## Finding the share of Se replaced by Te that gives LiGaSe2 (P-4m2) a chosen mean nearest-neighbour distance

Task: find the share of Se replaced by Te that brings the mean nearest-neighbour distance of LiGaSe2 (P-4m2) to 2.4462 Å. The result may deviate by 0.0100 Å. We compute with PBEsol in GPAW. The available settings are 0, 25, 75 and 100 %. No others can be used.

A run at 75 % comes first. It returns 2.5338 Å. The result exceeds the target. We need a second point to see the trend. At 0 %, the value is 2.4508 Å. This is within the tolerance. The search ends.